**Using the strain along [1-100] under uniaxial stress to reach a given minimum direct gap for SnSe2 (CdI2 type)**

We look for the strain along [1-100] under uniaxial stress that brings the minimum direct gap of SnSe2 (CdI2 type) to 1.963 eV, with a tolerance of 0.010 eV, using G0W0@HSE06 calculations in VASP. Each crystal structure was first relaxed with r2SCAN+D3(BJ), and the calculations were then performed on the relaxed structures. Calculations are possible at 0, +0.75, +1.5 and +2.25 %, but not at any setting in between.

Starting at 0 %, we obtain 2.082 eV.

At the extreme setting the value is too high. With no setting further out to try, the search has to continue on the opposite side, and +1.5 % is the next candidate. Its result is 1.968 eV.

That is within the tolerance, so +1.5 % is the answer, with a value of 1.968 eV.